## Locating a target ionisation energy within a set of films with (10-10) faces

Among 12 films with (10-10) faces, we searched for one with an ionisation energy of 5.6 eV, within 0.1 eV, calculating one candidate at a time with GPAW at the PBE0@PBE level. Prior to these calculations, all structures were relaxed with PBE.

Table entries below give the band gap of each candidate as known from earlier calculations.

```
candidate        crystal structure                     film  band gap (eV)
MgTe(10-10)                 P6_3mc                    4.0 Å            4.3
Zn3TeSe2(10-10)                  –  10 Å, Te at the surface            2.6
GaN(10-10)                wurtzite                    8.4 Å            3.3
Rb2SnF6(10-10)               P-3m1                   21.4 Å            8.2
ZnO(10-10)                wurtzite                    5.7 Å            3.7
BN(10-10)                 wurtzite                    6.6 Å            6.2
ZnS(10-10)                wurtzite                   13.3 Å            4.0
CdS(10-10)                wurtzite                   18.1 Å            2.9
GaAs(10-10)               wurtzite                   14.0 Å            2.0
SiGe(10-10)               wurtzite         10.3 Å, H-capped            2.1
Cd3Te2Se(10-10)                  –  12 Å, Se at the surface            2.4
MgZnSe2(10-10)              P6_3mc                    3.6 Å            4.2
```

In earlier results for films with (10-10) faces, crystals with a larger band gap mostly had a higher ionisation energy as well, which guides the selection here. A first calculation for MgZnSe2(10-10) gives 7.1 eV. Being too high, this led us to a candidate with a smaller band gap, namely GaAs(10-10) (2.0 eV), for which the calculation gives 5.6 eV. This crystal is therefore the one that was looked for, and the search ends after two runs.